**How the strain along [001] under uniaxial stress can bring EuNb2O6 (P4/mmm) to a wanted uniaxial stress**

In this section I look for the strain along [001] under uniaxial stress that brings the uniaxial stress of EuNb2O6 (P4/mmm) to 3.0 GPa, within 0.7 GPa, with calculations done in VASP at the PBEsol level. Only the settings -2, -1, +1 and +2 % were available for the runs.

Starting at -1 %, the calculation returns -3.7 GPa. It is known that more stretching needs more tensile stress. As the current value was too low, this pointed towards +1 %, and that run returned 3.3 GPa.

This meets the target of 3.0 GPa within the tolerance, which brought the search to an end. By interpolating between the runs, exactly 3.0 GPa would correspond to a setting of about +0.91 %.